**Selecting a crystal by its refractive index from among crystals of three elements**

Among 13 crystals of three elements, one is sought with a refractive index of 2.330, within 0.040. Since each refractive index must be calculated with PBEsol in the unnamed plane-wave code, the candidates are taken one by one. For each candidate, the band gap has already been calculated. These values are collected in the following table.

\begin{tabular}{lrr}
\hline
candidate & structure & band gap (eV) \\
\hline
B3BiO6 & C2 & 3.9 \\
CsAs4F13 & I-4 & 5.3 \\
GaI3O9 & P6\_3 & 3.1 \\
Lu2Si2O7 & C2/m & 4.6 \\
AlCuSe2 & R-3m & 0.9 \\
Ge2SiN4 & P2\_1/m & 2.9 \\
NbAlO4 & P-1 & 2.7 \\
BaSr3Te4 & Pm-3m & 1.5 \\
CaAg2O2 & I4\_1/amd & 1.4 \\
RbTaO3 & cubic perovskite & 2.1 \\
Y3InO6 & R3 & 3.6 \\
ScCuS2 & I-42d & 1.1 \\
KNbO3 & Amm2 & 2.0 \\
\hline
\end{tabular}

In earlier results for crystals of three elements, the band gap and the refractive index mostly move in opposite directions: a larger band gap goes with a lower refractive index. This is used to select the next candidate. We begin with B3BiO6, which gives 1.865. The value is below the target, which points to a smaller band gap. Accordingly, KNbO3 (band gap 2.0 eV) is calculated and gives 2.356. The result for KNbO3, 2.356, is close enough to the target, and the search is complete.